## Finding the biaxial strain in the (100) plane at which MnCoNiPt (Pmm2) reaches a target maximum atomic spin moment

We determine at what biaxial strain in the (100) plane the maximum atomic spin moment of MnCoNiPt (Pmm2) comes to 3.101 μB within a tolerance of 0.007 μB. The calculations are carried out with LDA in SIESTA 5.4.2. The crystal structures were taken from an earlier relaxation with PBEsol. Only the settings -0.5, 0, +0.5 and +1 % are admissible in the runs, which means that the search proceeds over these values alone.

We begin at 0 %, where the calculation yields 3.051 μB. The result lies below the target. One run alone does not reveal the direction in which to move, so we try +1 % next and obtain 3.123 μB. Fitting a straight line to the last two results suggests a setting of about +0.69 %. The run at +0.5 %, which is closest to this estimate, gives 3.088 μB. Since +0.5 % and +1 % are adjacent settings whose results bracket the target of 3.101 μB, and neither result falls within the tolerance, the search closes without success. The best available choice is +0.5 %, at 3.088 μB, and the straight line joining the two results meets the target at about +0.69 %.